Locating a target Debye temperature within crystals of two elements

Among 10 crystals of two elements, a crystal with a Debye temperature of 187 K (tolerance 10 K) is sought. Each candidate is calculated separately with MACE-MPA-0 in MACE.

The volume per atom of each candidate, known from earlier calculations, is listed below.

```
candidate    structure  volume per atom (Å³)
CoRh              P3m1                 12.91
TaW               Cmmm                 16.99
SiC3             P-4m2                  8.15
NiRh2            P-3m1                 13.29
SrO          rock salt                 17.55
LuGa3       Cu3Au type                 18.64
ZrNb3             P2/m                 19.39
MgTe       zinc blende                 34.15
FeNi            P4/mmm                 11.38
PdIr3       Cu3Au type                 14.51
```

For crystals of two elements, earlier results indicate that volume per atom and Debye temperature mostly move in opposite directions: a larger volume per atom goes with a lower Debye temperature. This relation is used to select candidates.

Run 1, SiC3: 1139 K. Above target. Selecting a larger volume per atom: MgTe, volume per atom 34.15 Å³, result 183 K. This crystal is the one sought, and the search ends.